Finding the share of O replaced by C that gives PbO2 (rutile) the wanted lattice parameter a

Here's the question: at which share of O replaced by C does the lattice parameter a of PbO2 (rutile) reach 5.024 Å, to within 0.005 Å? We answer it with N12 calculations in VASP 6.6.1. Before guessing, remember that the setting can only be 0, 3.12, 6.25 and 12.5 %, because those are the runs we are able to do.

We start at 12.5 % and get 5.074 Å. Look at where we started: an end of the range, and the value was already too high. Only one direction is left, so we go to 3.12 %, which gives 5.011 Å. From a linear estimate based on the last two runs, the target should be near 5.1 %, so the next run is at 6.25 %, the nearest available, giving 5.036 Å. No available setting works. The target of 5.024 Å lies between the results for 3.12 % and 6.25 %, two neighbouring settings, yet both miss the tolerance. Of the two, 6.25 % is closest with 5.036 Å. Drawing a line between them, we would hit the target near 4.7 %.